At what share of As replaced by P does the mean nearest-neighbour distance of GaAlAs2 (Cm) reach 2.490 Å, to within 0.006 Å? In this example we answer that question with SevenNet-l3i5 calculations in SevenNet 0.13.0. Only the following settings are available for the runs: 0, 16.7, 66.7, 83.3 and 100 %.

Our first calculation is at 100 %. The result is 2.375 Å.

Our first run sat at one end of the range of settings, and the value it gave was too low. The only way forward is towards the other end, so we try 83.3 % next and obtain 2.383 Å.

We moved in the right direction, but not by enough. The next run is further on, at 66.7 %, and gives 2.391 Å.

We are getting closer, but not yet there. Going further, to 16.7 %, gives 2.448 Å.

The direction was right and the step too small, so we try 0 % next. It gives 2.487 Å.

At 0 % the result is 2.487 Å, which meets the target of 2.490 Å. It took five runs.